Here's the question: at which biaxial strain in the (0001) plane does the mean nearest-neighbour distance of ZrHf2MoN4 (P3m1) reach 2.225 Å, to within 0.001 Å? We answer it with PBEsol calculations in the unnamed plane-wave code. Before guessing, remember that the setting can only be -2, -1, 0, +1 and +2 %, because those are the runs we are able to do.

Our first run is at 0 %, and it returns 2.239 Å. Here is the reasoning. The value is too high, and stretching a crystal usually moves its atoms apart. Following that, we pick -1 % and get 2.233 Å. Put a straight line through the last two results and it crosses the target around -2.3 %. The closest setting on offer is -2 %, which gives 2.225 Å. So we are within the tolerance of the target and can stop here.